We searched for the pressure that brought the Grüneisen parameter of CaO (rock salt) to 1.40, within 0.01, using LDA calculations in VASP 6.6.1. Calculations were possible only at 0, 4, 8, 12 and 16 GPa, so the search was restricted to these settings.

A first run was made at 0 GPa. It gave 1.57.

The opening run sat at one end of the range of settings, and its result was too high. That left settings on one side only, and the run at 8 GPa that followed gave 1.40. This was within the tolerance, and the search ended there.